Exercise: adjusting the share of Ge replaced by C to set the lattice parameter a of Si5Ge6Sn (Pm)

The task is to find the share of Ge replaced by C at which Si5Ge6Sn (Pm) has a lattice parameter a of 7.008 Å, within 0.070 Å. The calculations are carried out with PBE in GPAW 26.7.0. The runs are restricted to 0, 16.7, 66.7, 83.3 and 100 %, and no other settings can be used.

The first calculation is made at 83.3 % and gives 5.814 Å. This lies below the target, and one point alone does not tell us which way to move. At 100 % we obtain 5.521 Å. A straight line through the last two runs reaches the target at about 15 %. The nearest available setting is 16.7 %, which gives 6.781 Å. A linear estimate from the last two runs puts the target at about 2 %. The nearest setting we can use is 0 %, giving 6.994 Å. As this falls within the tolerance, we stop the search, having made four runs in total.